The aim is to find the strain along [0001] under uniaxial stress that brings the c-axis lattice thermal conductivity at 300 K of SiC (P6_3mc) to 226 W/(m K) with a tolerance of 7 W/(m K). Calculations are carried out at the PBEsol level in VASP. The settings considered here are limited to -1.5, 0, +1.5 and +3 %.

An initial run at +3 % yields 209 W/(m K).
With the extreme setting yielding an insufficient value in the first run, the remaining candidates all lie on a single side. The subsequent calculation at +1.5 % returns 242 W/(m K).
No admissible setting is found: +1.5 % and +3 % are neighbouring settings whose results bracket 226 W/(m K), but neither lies within the tolerance. The nearest result, 242 W/(m K), is obtained with +1.5 %, and a straight line between the two results reaches the target at about +2.2 %.